Films that contain lead screened for a given surface energy

We searched 13 films that contain lead for one with a surface energy of 0.8 J/m², within 0.1 J/m², calculating the surface energy of each candidate in turn with MACE-MPA-0 in MACE.

We started from the mean nearest-neighbour distance of the candidates, which earlier calculations had already provided, as given below.

| candidate | crystal structure | film | mean nearest-neighbour distance (Å) |
|---|---|---|---|
| NiPb3P4(100) | I-42m | 14.8 Å | 2.395 |
| Cd2SnPb2S5(11-20) | R3m | 4.0 Å | 2.609 |
| CaPbB4C4(100) | I422 | 8.1 Å | 1.744 |
| Pb3Te2S(100) | I4/mmm | 6.7 Å | 3.024 |
| GeSn2Pb3(010) | Imm2 | 20.9 Å | 2.816 |
| K2Ge2Pb2O7(10-10) | P-3 | 15.0 Å | 1.988 |
| GePb3C2(11-20) | P3m1 | 5.9 Å | 2.167 |
| BaPb3(0001) | R-3m | 5.7 Å | 3.399 |
| Ba2PbO4(001) | I4/mmm | 20.1 Å | 2.324 |
| SnPb3O6(11-20) | R-3 | 11.9 Å | 2.130 |
| PbSbAsO6(11-20) | P312 | 10.4 Å | 1.931 |
| ZnPb(110) | CsCl type | 12.9 Å | 3.117 |
| SiGe2Pb(100) | Pmn2_1 | 4.2 Å | 2.568 |

Earlier results for films that contain lead showed that those with a larger mean nearest-neighbour distance mostly had a lower surface energy, and this guided the choice of candidates.

The search began with Cd2SnPb2S5(11-20). Its surface energy was calculated as 0.1 J/m². The result was below the target, and we moved to a smaller mean nearest-neighbour distance with PbSbAsO6(11-20) (1.931 Å), which gave 0.7 J/m². This crystal met the requirement, and no further candidates were checked.